Target: band gap equal to 5.448 eV within 0.100 eV, among 10 crystals that contain aluminium. Method LAK, code VASP, one candidate per run. Structures were not relaxed at this level but taken from a PBE relaxation. Candidates with their known mean atomic mass:

\begin{tabular}{lrr}
\hline
candidate & structure & mean atomic mass (u) \\
\hline
Al4Cu & I4/mmm & 34.29 \\
ScAlO3 & R3c & 23.99 \\
Al2GaAsN2 & P2\_1 & 37.77 \\
AlGa5P2N4 & Cm & 41.13 \\
Al2RhIr & P4/mmm & 87.27 \\
AlAs & zinc blende & 50.95 \\
NbAlO4 & P-4m2 & 30.65 \\
Al4In4P3N5 & Pm & 45.64 \\
Ta3AlC2 & P6\_3/mmc & 98.98 \\
Y2Zr3Al3 & Amm2 & 66.55 \\
\hline
\end{tabular}

Earlier results for crystals that contain aluminium show that those with a higher mean atomic mass mostly have a smaller band gap. That guides the choice here. The first run, for Al4Cu, gives 0.000 eV. Too low. Moving to a lower mean atomic mass, I ran ScAlO3 (mean atomic mass 23.99 u) and got 5.405 eV. This crystal meets the target within the tolerance. Total: two runs.